Tuning the bulk modulus of GaAs (zinc blende) by share of As replaced by Sb

The question here is the share of As replaced by Sb at which the bulk modulus of GaAs (zinc blende) comes to 69.2 GPa, within 0.9 GPa. It is answered by calculations with PBEsol in VASP 6.6.1. Calculations can be done at 0, 25, 50, 75 and 100 % and at no other setting.

The first run, at 25 %, gives 63.8 GPa. Too low as it stands, the result leaves the direction open, so a second run is made at 75 %, giving 55.0 GPa.

The wrong direction was taken in the last step, so 0 %, on the other side, is tried next. It yields 69.2 GPa. This is within the tolerance, and the search ends.